Calculations with PET-OMat-S in UPET are used to find the pressure that brings the density of TiCu2PbO4 (I-4m2) to 7.95 g/cm³, within 0.05 g/cm³. Calculations are available only at the following settings: 0, 5, 10 and 20 GPa.

The first run, at 0 GPa, gives 7.00 g/cm³. The result is too low, and because pressure raises the density, the next setting is 10 GPa. It yields 7.53 g/cm³.

A linear estimate from the last two runs points to about 17.9 GPa. The closest setting available is 20 GPa, which gives 7.98 g/cm³. The value falls inside the tolerance around the target, 7.95 g/cm³, and the search ends.